Using PBEsol in VASP, we go through 11 crystals of space group P4/mmm one at a time, looking for a maximum zone-centre phonon frequency without LO shift of 906.8 cm⁻¹ within 30.0 cm⁻¹.

Earlier calculations give us the mean nearest-neighbour distance of every candidate, listed below.

```
candidate,mean nearest-neighbour distance (Å)
NbRu2Mo,2.73
CdSnTeSe,2.96
In4NiAg,2.69
K4HF3,2.65
Ti2CuRu,2.63
FeNiPt2,2.63
ZnCd2Pt,2.82
KHf2AlO6,2.15
TiTaRu2,2.66
CsN3,1.70
SrAuO2,2.25
```

The choice is guided by earlier results for crystals of space group P4/mmm, in which those with a larger mean nearest-neighbour distance mostly have a lower maximum zone-centre phonon frequency without LO shift.

1. Our first calculation, for SrAuO2, gives 555.4 cm⁻¹.
2. That is too low, so next we take a crystal with a smaller mean nearest-neighbour distance: KHf2AlO6, whose mean nearest-neighbour distance is 2.15 Å. It gives 924.5 cm⁻¹.

This is the crystal we were looking for, found after two runs.